We seek the biaxial strain in the (0001) plane for which the volume per atom of TiSi4C5 (R3m) equals 11.15 Å³ within 0.03 Å³. The calculations are done with GFN1-xTB using tblite 0.8.0. Calculations could be carried out at -2, -1, 0, +1 and +2 % and at no other settings.

A first calculation at +1 % returns 11.46 Å³. The value obtained so far is too high. Since stretching a crystal usually gives it more volume, the search moves to -1 %. This run gives 11.13 Å³.

This value meets the target of 11.15 Å³ within the tolerance. The search is complete. The exact target of 11.15 Å³ would lie at roughly -0.88 %, by interpolation between the runs.